Picking a candidate from crystals with the rock-salt structure by maximum zone-centre phonon frequency without LO shift

We are looking among 16 crystals with the rock-salt structure for one with a maximum zone-centre phonon frequency without LO shift of 169.2 cm⁻¹, give or take 20.0 cm⁻¹. Candidates are calculated one by one with LAK in VASP 6.6.1. Earlier calculations give the following mean nearest-neighbour distance for each candidate.

| candidate | mean nearest-neighbour distance (Å) |
|---|---|
| SrS | 3.0381 |
| NbN | 2.2271 |
| BaSe | 3.3684 |
| TaN | 2.2192 |
| TaC | 2.2467 |
| NbC | 2.2562 |
| InN | 2.3537 |
| TiN | 2.1370 |
| BaS | 3.2374 |
| CaS | 2.8668 |
| CdO | 2.3929 |
| LaTe | 3.3001 |
| YTe | 3.1246 |
| CsCl | 3.4817 |
| CsI | 3.8786 |
| MgO | 2.1016 |

The choice is guided by earlier results for crystals with the rock-salt structure, where a larger mean nearest-neighbour distance usually came with a lower maximum zone-centre phonon frequency without LO shift. First up is MgO, with a maximum zone-centre phonon frequency without LO shift of 400.3 cm⁻¹. That is too high, so we move to a crystal with a larger mean nearest-neighbour distance: SrS, at 3.0381 Å. It gives 185.2 cm⁻¹. This crystal fits the requirement, which wraps up the search after two runs.